This search looks for the biaxial strain in the (001) plane that brings the maximum atomic spin moment of FeNi (P4/mmm) to 2.599 μB, to within 0.003 μB, using AM05 in VASP. All values refer to crystal structures that were relaxed beforehand with PBEsol. Runs are available at -1.5, -0.75, 0, +0.75 and +1.5 % and at no other settings.

A first calculation at 0 % yields 2.584 μB. Since the value is too low and the direction is not yet known, a second run is made at -1.5 %. It yields 2.521 μB. The result moved the wrong way, and a run on the other side at +0.75 % gives 2.599 μB. With that, the target of 2.599 μB is met within the tolerance, and three runs turned out to be enough.